Finding the biaxial strain in the (100) plane that gives CoNiSi2 (Pmn2_1) a chosen density of states near the Fermi level

For CoNiSi2 (Pmn2_1), the density of states near the Fermi level should reach 0.27 states/eV per atom, within 0.01 states/eV per atom. The task is to find the biaxial strain in the (100) plane at which this happens. Each run is an r2SCAN calculation in the unnamed plane-wave code. The structures used here come from an earlier relaxation with PBEsol. The calculations can only be done at -1.5, 0, +1.5 and +3 %.

The first calculation is at +3 %. The result is 0.36 states/eV per atom. A value above the target at the end of the range leaves only one direction open. The run with 0 % comes next and gives 0.31 states/eV per atom. Following a straight line through the last two points, the target lies near -2.4 %. The next run is therefore at -1.5 %. It gives 0.27 states/eV per atom. The result matches 0.27 states/eV per atom within the tolerance. So the search stops after three runs.

The runs described so far are listed below. The first run is at the top.

| strain (%) | DOS within 0.2 eV of the Fermi level (states/eV per atom) |
|---|---|
| 3 | 0.36 |
| 0 | 0.31 |
| -1.5 | 0.27 |